Here we search for the share of S replaced by Se that gives Li3PS4 (I-42m) a formation energy of −0.967 eV/atom, within 0.010 eV/atom, using SevenNet-0+D3(BJ) in SevenNet 0.13.0. Keep in mind that runs can be done at 0, 25, 50, 75 and 100 % and nowhere in between.

The search begins at 75 %, which gives −0.829 eV/atom. Too high. To learn which way to move, we run a second time at 100 % and get −0.764 eV/atom.

A straight line through the last two runs reaches the target at about 22 %. The nearest available setting is 25 %, which gives −0.961 eV/atom. That is close enough to the target of −0.967 eV/atom, and we are done after three runs.